Among 8 crystals that contain magnesium, we look for one with an effective electron mass of 0.345 mₑ, to within 0.010 mₑ. Each candidate is calculated in turn with PBEsol, using CP2K 2026.2.

The table below gives the minimum direct gap of the candidates, as found in earlier calculations.

| candidate | structure | minimum direct gap (eV) |
|---|---|---|
| Mg2GeSnS6 | R3 | 1.0 |
| MgZn2CdS4 | P3m1 | 1.5 |
| MgZn3Cl8 | Immm | 2.9 |
| Mg5ZnO6 | P-3m1 | 3.3 |
| RbNaMg2F6 | P4/mmm | 6.7 |
| CsRbMg2F6 | P4/mmm | 6.8 |
| Ca2MgSO6 | Fm-3m | 2.3 |
| CsMgCl3 | R-3m | 5.1 |

Among crystals that contain magnesium, a larger minimum direct gap has mostly gone with a larger effective electron mass in earlier results. We use this to decide which candidate to try.

First we calculate CsMgCl3 and obtain 0.399 mₑ.

That is too high, so we turn to a crystal with a smaller minimum direct gap: Mg5ZnO6, whose minimum direct gap is 3.3 eV. It gives 0.376 mₑ.

Too high. The next candidate, MgZn3Cl8, has a smaller minimum direct gap of 2.9 eV and gives 0.351 mₑ.

So this is the crystal in question, and no further candidates need to be checked.